## Finding the biaxial strain in the (001) plane that gives Ga5InN6 (Cm) a chosen strain normal to the plane

The question here is at which biaxial strain in the (001) plane the strain normal to the plane of Ga5InN6 (Cm) reaches 0.74 %, within 0.10 %. We answer it with PBE calculations in VASP. The list of possible settings is short: -2, -1, +1 and +2 %. Nothing outside that list can be run.

We begin at +2 %, which gives -1.47 %.

The value so far is too low. We know that a crystal that is stretched in a plane usually gets thinner across it, so the next setting should be on the side this points to. That is -1 %, and it gives 0.76 %.

That falls within the tolerance, so we are done.